**Finding the share of K replaced by Rb that sets the lattice parameter c of K2SeBr3Cl3 (R-3m)**

This search looks for the share of K replaced by Rb at which K2SeBr3Cl3 (R-3m) has a lattice parameter c of 35.0877 Å, within 0.0100 Å. Each run uses r2SCAN+D3(BJ) in VASP. Runs are available only at 0, 25, 50, 75 and 100 %.

At 50 %, the first run gives 35.1279 Å.

The value exceeds the target. With only one run the direction is unclear. At 25 %, the second run gives 35.0940 Å.

This value lies close enough to the target of 35.0877 Å. The search is complete.